At which biaxial strain in the (10-10) plane does the volume per atom of ZnO (wurtzite) come to 11.798 Å³, within 0.010 Å³? This question is addressed by AM05 calculations performed with SIESTA. The search is restricted to the discrete settings -0.8, 0, +0.8 and +1.6 %.

Starting at +0.8 %, we obtain 11.900 Å³. The result to date is too high. It is established that stretching a crystal usually gives it more volume, so the search continues with -0.8 %, for which a value of 11.720 Å³ is obtained. From a linear estimate through the last two points, the target should lie at roughly -0.11 %. At 0 %, the closest available setting, we obtain 11.804 Å³. This value meets the target within the tolerance, and no further calculations are required.

The runs are tabulated below in the order in which they were made.

\begin{tabular}{lr}
\hline
strain (\%) & volume per atom (Å³) \\
\hline
0.8 & 11.900 \\
-0.8 & 11.720 \\
0 & 11.804 \\
\hline
\end{tabular}